The aim is to find the biaxial strain in the (100) plane at which ZrTiSi2 (P2_1/m) has a density of 4.84 g/cm³, to within 0.01 g/cm³. Calculations use PBE in SIESTA. The available runs cover 0, +1, +2 and +3 % and no other settings.

The first run, at 0 %, gives 4.92 g/cm³.

The current result is too high, and stretching a crystal usually lowers its density. The search accordingly continues with +1 % and obtains 4.84 g/cm³. That meets the target of 4.84 g/cm³ within the tolerance. The search ends after two runs.